The question for Co3PtSi3Ge (Pm) is which biaxial strain in the (001) plane gives a volume per atom of 12.834 Å³ within 0.030 Å³. Runs with PBE in VASP 6.6.1 settle it. Calculations can be done at -1.2, 0, +1.2 and +2.4 % only, which sets the resolution of the answer.

A first run at 0 % yields 13.000 Å³.

The current result is too high, and stretching a crystal usually gives it more volume. The search accordingly continues with -1.2 % and obtains 12.831 Å³.

That meets the target of 12.834 Å³ within the tolerance. The search ends after two runs.